Calculations with LDA in SIESTA 5.4.2 are used to find the pressure at which GaMo3 (Pm-3n) has a density of 10.18 g/cm³, within 0.01 g/cm³. Runs are restricted to 0, 1.5, 3 and 4.5 GPa.

The first run, at 3 GPa, gives 10.24 g/cm³.
Because pressure raises the density, and the value so far is too high, the search was moved to 0 GPa. A value of 10.13 g/cm³ was found.
From a straight line through the two most recent results, the target is expected near 1.4 GPa. At 1.5 GPa, the closest available setting, 10.18 g/cm³ is obtained.
This is within the tolerance, and the search ends after three runs.

All runs described above are listed below in the order in which they were made.

| pressure (GPa) | density (g/cm³) |
|---|---|
| 3 | 10.24 |
| 0 | 10.13 |
| 1.5 | 10.18 |